Problem: find the biaxial strain in the (001) plane for which the calculated strain normal to the plane of Al2InN3 (Cmc2_1) lies within 0.1 % of −0.6 %. Method: PBE, in VASP 6.6.1. Only the following settings are available for runs: -2, -1, +1 and +2 %.

We begin at +2 % and obtain −1.2 %. Here a crystal that is stretched in a plane usually gets thinner across it. With the value so far too low, that places the next run at +1 %, and the result there is −0.6 %. That is within the tolerance, and the search is complete.